Among 12 crystals that contain aluminium, which reaches a volume per atom of 18.48 Å³ to within 0.50 Å³? Calculations with VASP at the HSE06 level, one crystal at a time, decide it. Each candidate with its known mean atomic mass:

| candidate | structure | mean atomic mass (u) |
|---|---|---|
| Al3As2N | P3m1 | 41 |
| GaAl3As4 | Pmm2 | 56 |
| GaAl3As4 | Amm2 | 56 |
| AlN | rock salt | 20 |
| Al7InAs8 | F-43m | 56 |
| AlIn | P6/mmm | 71 |
| Al2GaP3 | I-4m2 | 36 |
| GaAlAs2 | P-4m2 | 62 |
| TiAl | CsCl type | 37 |
| AlP | zinc blende | 29 |
| AlN | wurtzite | 20 |
| AlAs | zinc blende | 51 |

Earlier results show that, for crystals that contain aluminium, the volume per atom is mostly larger when the mean atomic mass is higher. This guides which candidate comes next. Starting with GaAl3As4 (Pmm2), the volume per atom comes out as 22.86 Å³. Above the target, hence Al3As2N next, whose mean atomic mass of 41 u is lower. Result: 18.34 Å³. This lies close enough to the target of 18.48 Å³, which makes this crystal the answer.